Among 8 crystals that contain niobium, the aim is a formation energy of -1.42 eV/atom within 0.10 eV/atom. Candidates are calculated one after another with r2SCAN in VASP 6.6.1. From earlier calculations, the mean nearest-neighbour distance of every candidate is already known, as listed below.

```
candidate     structure  mean nearest-neighbour distance (Å)
Sr2ScNbO6        P4/mmm                               2.1354
ZrNb2N3            C2/m                               2.2024
KNa2TaNb2O9          Pm                               2.0436
NbInCS              R3m                               2.3704
Nb3Sn        Cu3Au type                               2.9789
YNbCd2O6             Cc                               2.0482
Nb2Ru9Mo         P4/mmm                               2.7079
NbPt          CsCl type                               2.8001
```

Guiding the choice is a trend seen in earlier results for crystals that contain niobium: a larger mean nearest-neighbour distance mostly goes with a higher formation energy.

A first calculation, for NbInCS, yields a formation energy of -0.29 eV/atom. The next candidate, YNbCd2O6, has a smaller mean nearest-neighbour distance (2.0482 Å), as the last result was too high. It gives -2.45 eV/atom. Linear estimate from the last two results: a mean nearest-neighbour distance of about 2.2018 Å. Nearest among those left is ZrNb2N3 with 2.2024 Å. Its result is -1.46 eV/atom. Since the result falls within the tolerance of the target, this crystal is the answer and the search ends.